The aim is to find the pressure that brings the lattice parameter a of ZrTiO4 (R-3m) to 3.4826 Å, within 0.0020 Å. Each run is a PBEsol calculation in GPAW. For reference, the available settings are 0, 3, 6 and 9 GPa, and no others.

Starting at 0 GPa, the calculation gives 3.5083 Å. The current value is too high. From physics, pressure usually shortens the lattice parameters, so the search steps to 3 GPa. This gives 3.4956 Å. From the last two runs, a linear estimate gives roughly 6.1 GPa. The next run is at 6 GPa, the nearest available setting, with a result of 3.4832 Å. The value is now close enough to 3.4826 Å, and the search ends after three runs.